The task is to find the biaxial strain in the (010) plane at which Hf3NiSi4 (Pm) has a density of 8.905 g/cm³, to within 0.010 g/cm³. The calculations use PET-OMat-S in UPET 0.3.1. Only the following settings are available for runs: 0, +0.75, +1.5 and +2.25 %.

A first calculation at 0 % yields 9.027 g/cm³. Our current result is too high. We know that stretching a crystal usually lowers its density, and this tells us to move to +0.75 %. There the value is 8.945 g/cm³. We moved in the right direction, but not far enough. The next run, at +1.5 %, gives 8.873 g/cm³. Between +0.75 % and +1.5 %, which are adjacent settings, the result crosses the target of 8.905 g/cm³. Neither of them is within the tolerance, however. Of the two, +1.5 % comes closest with 8.873 g/cm³. Drawing a straight line between the two results, we would expect the target at about +1.17 %.